# Finding the pressure that gives BaSnO3 (R-3) its wanted density

Which pressure gives BaSnO3 (R-3) a density of 6.25 g/cm³, within 0.06 g/cm³, is the question here, and calculations with HSE06 in VASP settle it. Only the settings 0, 5, 10, 15 and 20 GPa enter the calculations, so the answer must come from among them.

The search starts at 15 GPa, where the result is 7.08 g/cm³. The search now has a value that is too high. Because pressure raises the density, it turns to 5 GPa, and this run produces 6.55 g/cm³. The linear estimate from the last two runs points to about -0.7 GPa. We run the nearest available setting, 0 GPa, and obtain 6.26 g/cm³. This is within the tolerance of the target value, so the search ends.